Locating the pressure at which HfNb2N3 (P4/mmm) attains a required lattice parameter a

The aim here is to find the pressure for which HfNb2N3 (P4/mmm) has a lattice parameter a of 3.1105 Å, to within 0.0009 Å. Calculations were carried out with VASP at the PBEsol level. Runs are available at 0, 1.5, 3, 4.5 and 6 GPa and at no other settings.

The initial setting of 0 GPa results in 3.1198 Å. Because pressure usually shortens the lattice parameters, a result that is too high points towards 1.5 GPa. The calculation at that setting gives 3.1149 Å. A straight line through the last two runs reaches the target at about 2.8 GPa. The nearest available setting is 3 GPa, which gives 3.1103 Å. As this falls within the tolerance, the search stops, having taken three runs in total.